Which of 10 crystals that contain rhodium has a density of 10.76 g/cm³, within 0.30 g/cm³? I calculated the density with LDA in VASP, one candidate at a time.

Each candidate's mean atomic mass was available before the search:

| candidate | structure | mean atomic mass (u) |
|---|---|---|
| TaRh3 | Cu3Au type | 122 |
| RhIr3 | Cu3Au type | 170 |
| PtRh | rock salt | 149 |
| RhMo | WC type | 99 |
| RhGe | P2_13 | 88 |
| Be3Rh | I4/mmm | 32 |
| YbRh2 | cubic Laves | 126 |
| NbRh | P4/mmm | 98 |
| RhTe | NiAs type | 115 |
| TiRh | P4/mmm | 75 |

To pick the next candidate, I leaned on a pattern seen in earlier results for crystals that contain rhodium: where the mean atomic mass is higher, the density is mostly higher as well. The first candidate is Be3Rh, and its density comes out as 5.90 g/cm³. Since the value is too low, I chose TiRh, with a mean atomic mass of 75 u, which is higher. The result is 8.88 g/cm³. Drawing a straight line through the last two results, I expect the target near a mean atomic mass of 102 u. The closest candidate left is RhMo, at 99 u, which gives 11.71 g/cm³. By a straight line through the last two points, the target should lie at a mean atomic mass near 91 u. I chose RhGe (88 u) and got 10.43 g/cm³. Fitting a straight line to the last two results suggests a mean atomic mass of about 91 u. The nearest remaining candidate, NbRh with 98 u, gives 10.80 g/cm³. With this, the search is over: this crystal is the one I was after.